To establish the biaxial strain in the (001) plane at which the in-plane stress of AlGaNi6 (P4/mmm) equaled −2.55 GPa to within 0.40 GPa, a series of PBEsol calculations was run in VASP. Only the settings -2, -1, +1 and +2 % were available for the calculations.

The search began at −2 %, which gave −5.04 GPa.

The result was too low, so the next setting was taken on the side indicated by the relation that more stretching needs more tensile stress. +1 % was then calculated, giving 2.04 GPa.

A linear estimate from the last two runs placed the target near −0.9 %. The run at −1 %, the closest available setting, yielded −2.31 GPa.

The target of −2.55 GPa was thus met within the tolerance, and no further runs were made.

For reference, the complete set of runs is tabulated below in the order of execution.

| strain (%) | in-plane stress (GPa) |
|---|---|
| −2 | −5.04 |
| 1 | 2.04 |
| −1 | −2.31 |